Calculations with LDA in Quantum ESPRESSO are used to search 10 crystals of space group P2_1/m for one with a band gap of 0.83 eV, within 0.10 eV. Only one candidate is calculated at a time. All structures used here had been relaxed beforehand, with PBE+D3(BJ). For all candidates, the mean atomic mass is known in advance. The values are as follows.

| candidate | mean atomic mass (u) |
|---|---|
| Nb2O5 | 38.0 |
| SnSeS | 76.6 |
| RbHO | 34.2 |
| NbWTe4 | 131.2 |
| HfS3 | 68.7 |
| Mo2SeS3 | 61.2 |
| TiMoTe4 | 109.0 |
| Al4O3 | 22.3 |
| NaHO | 13.3 |
| Hf2TeSe3 | 120.2 |

Among crystals of space group P2_1/m, a higher mean atomic mass has mostly been found to go with a smaller band gap. The choice of candidates is guided accordingly.

The first candidate chosen is TiMoTe4. Its band gap is calculated as 0.00 eV. Since the result falls short of the target, the next candidate should have a lower mean atomic mass. HfS3 is chosen (68.7 u), and 0.89 eV is obtained. This crystal meets the target within the tolerance, and no further candidates are examined after two runs.